Mean nearest-neighbour distance of RbI (rock salt) as a function of pressure

At what pressure does the mean nearest-neighbour distance of RbI (rock salt) come to 3.573 Å, to within 0.010 Å? I looked for it with r2SCAN, run in VASP 6.6.1. Any run would have to use one of 0, 1.5, 3 and 4.5 GPa.

At 0 GPa, the first result is 3.702 Å.

Right now the value is too high. Since pressure usually brings the atoms closer together, I moved to 1.5 GPa. The value there is 3.576 Å. That result meets the target within the tolerance. No further runs are needed.